This section looks for the thickness of a film with (110) faces that gives InNi (CsCl type) a density of states near the Fermi level of 0.618 states/eV per atom, allowing a tolerance of 0.004 states/eV per atom. The calculations were carried out with r2SCAN in VASP 6.6.1. The calculations were limited to the settings 6.6, 8.8, 11 and 13.2 Å. Any answer therefore refers to one of these values rather than to a point in between.

I started at 13.2 Å, which gives 0.527 states/eV per atom. The first run used the setting at one end of the available range, and the value it gave was too low. This meant that only the settings on one side of it were left to try, so the next run used 8.8 Å, which gave 0.572 states/eV per atom. The last step went the right way but not far enough, so the next run was further on, at 6.6 Å. It gives 0.615 states/eV per atom. This is within the tolerance, so the search ended here.